The aim is to find the biaxial strain in the (0001) plane at which YFe3 (R-3m) has a density of 7.57 g/cm³, within 0.02 g/cm³. Each run is a PBEsol calculation in the unnamed plane-wave code. No settings other than -2, -1, 0, +1 and +2 % can be run.

Starting at 0 % gives 7.49 g/cm³. Stretching a crystal usually lowers its density. With the value too low, -1 % is the next setting, and it yields 7.58 g/cm³. This matches the target within tolerance. Two runs in total.